### Finding a crystal with a target lattice thermal conductivity at 300 K among crystals of three elements

This search targets a lattice thermal conductivity at 300 K of 33.1 W/(m K) (within 2.0 W/(m K)) among 10 crystals of three elements. I calculate candidates one by one with PET-OMat-S in UPET 0.3.1.

The table gives the transverse speed of sound of every candidate, as obtained in earlier calculations.

| candidate | transverse speed of sound (km/s) |
|---|---|
| Al4Sb3As (P3m1) | 2.7 |
| CdAl2O4 (spinel) | 3.8 |
| ZrGeO4 (Pmn2_1) | 4.3 |
| MgAl2O4 (spinel) | 5.4 |
| Cd2TeSe (P-4m2) | 1.6 |
| Ag2GeTe3 (Cmc2_1) | 1.4 |
| Al2SbP (P-4m2) | 3.2 |
| Al2AsP (P-4m2) | 3.8 |
| Ga2InN3 (Imm2) | 3.7 |
| In2Se2S (Imm2) | 1.6 |

Since earlier results for crystals of three elements mostly pair a higher transverse speed of sound with a higher lattice thermal conductivity at 300 K, I use the transverse speed of sound to pick which candidate to try.

1. A first calculation for Al2AsP yields 53.5 W/(m K).
2. With the result above the target, I move to Al2SbP, whose transverse speed of sound of 3.2 km/s is lower. The calculation gives 33.4 W/(m K).

I therefore take this crystal as the one I was looking for, since its result meets the target within the tolerance. In total I made two runs.